Determining the biaxial strain in the (10-10) plane needed for a given mean nearest-neighbour distance of Al2GaSb3 (P3m1)

Our question concerns Al2GaSb3 (P3m1): for which biaxial strain in the (10-10) plane is its mean nearest-neighbour distance equal to 2.6599 Å, within a tolerance of 0.0010 Å? We answer it by calculation, using the unnamed plane-wave code with PBEsol. The available settings are limited to 0, +0.8, +1.6 and +2.4 %, and the answer must be sought among these.

Our starting point is +2.4 %, which gives 2.6686 Å. Our result is too high, and we use what is known to decide the next step. As stretching a crystal usually moves its atoms apart, the appropriate setting is +1.6 %. With it we obtain 2.6657 Å.

A linear estimate from the last two runs places the target near 0.00 %. The closest setting we can use is 0 %, and there the result is 2.6558 Å. Assuming a straight line through the two most recent points, we expect the target at about +0.66 %. The run at +0.8 %, the nearest available setting, gives 2.6622 Å. No available setting gives a result within the tolerance. The neighbouring settings 0 % and +0.8 % give results on either side of the target of 2.6599 Å, yet both miss it. Of these, +0.8 % comes closest, with 2.6622 Å. Interpolating linearly between them, we would expect the target at about +0.51 %.